We search 15 crystals that contain tellurium for an effective hole mass of 0.246 mₑ within 0.010 mₑ. The effective hole mass of each candidate is calculated separately with PBE in FLEUR MaX-R8.1. The geometries used here come from an earlier relaxation with PBEsol.

Earlier calculations provide the minimum direct gap for every candidate. The following table collects these values.

```
candidate     structure  minimum direct gap (eV)
BaTe          rock salt                      1.9
LaMg2Te3F         P-6m2                      1.4
In2CdTe4            I-4                      0.9
K2TeBr3Cl3          R3m                      2.4
CdPbTe2             R3m                      1.4
MgZnTe2           P-4m2                      1.6
BeTe        zinc blende                      3.6
CaTe          rock salt                      2.6
KAgTe            P4/nmm                      0.8
Zn3TeS2            P3m1                      0.3
ZnCd2Te2Se         P3m1                      0.4
NaBiTeSe           P3m1                      0.8
Zn2HgTe3         P6_3mc                      0.3
NaCdCuTe2         P-4m2                      0.4
MgCd2Te3           P3m1                      1.1
```

Earlier results are available for crystals that contain tellurium. They show that the effective hole mass mostly rises with the minimum direct gap, so a larger minimum direct gap points to a larger effective hole mass. This guides the selection. The first candidate is CaTe, with an effective hole mass of 0.314 mₑ. Too high a result calls for a smaller minimum direct gap. The candidate K2TeBr3Cl3, at 2.4 eV, gives 1.557 mₑ. K2TeBr3Cl3 does not follow the rule of thumb, as its result moved away from the target. Other factors besides the minimum direct gap play a role. Since the value is too high, Zn3TeS2 is taken next for its smaller minimum direct gap of 0.3 eV. The result is 0.243 mₑ. This crystal meets the target within the tolerance. The search is complete.